Finding the pressure that gives Be4Te3Se (P-4m2) a chosen density

The task is to find the pressure at which Be4Te3Se (P-4m2) has a density of 5.400 g/cm³, give or take 0.020 g/cm³. We use PET-OMAD-S in UPET 0.3.1 and try one setting after another. Only 0, 2, 4 and 6 GPa are available as settings for the runs, and any answer must be chosen from among them.

The first run is made at 0 GPa and gives a value of 4.978 g/cm³. Since the result so far is too low and since pressure raises the density, the sensible next step is 2 GPa. Running it gives 5.130 g/cm³. Using a straight line through the last two points, we estimate that the target lies at about 5.6 GPa. The run at 6 GPa, the nearest available setting, yields 5.400 g/cm³. With 5.400 g/cm³ at 6 GPa, we have reached the target of 5.400 g/cm³. The search took three runs.